The task is to find which of 12 crystals that contain lead comes to a transverse speed of sound of 3.01 km/s, allowing 0.09 km/s. The candidates are calculated with PBEsol in GPAW 26.7.0, one at a time.

From previous calculations, the mean nearest-neighbour distance is known for all of the candidates. These values are collected in the table.

| candidate | mean nearest-neighbour distance (Å) |
|---|---|
| LiPb (P4/mmm) | 3.04 |
| KBaNbPbO6 (F-43m) | 2.18 |
| SnPb3S4 (Pm-3m) | 2.93 |
| KPbF3 (cubic perovskite) | 2.58 |
| ScNbPb2O6 (Amm2) | 2.02 |
| Si7PbC8 (F-43m) | 1.91 |
| SnPbSeS (R3m) | 2.92 |
| KPbCl3 (cubic perovskite) | 3.02 |
| CdPbSe2 (R-3m) | 2.88 |
| NaPb3 (Cu3Au type) | 3.42 |
| Si6SnPb (R3m) | 2.44 |
| MgPbTeSe (R3m) | 2.91 |

For crystals that contain lead, previous calculations suggest that a larger mean nearest-neighbour distance usually goes together with a smaller value of the transverse speed of sound. The search made use of this trend.

The search starts with KBaNbPbO6, which gives 3.52 km/s. The result lies above the target, so Si6SnPb is tried next, as its mean nearest-neighbour distance is larger (2.44 Å). It gives 3.02 km/s. Since this lies within the tolerance, this crystal is the one being searched for.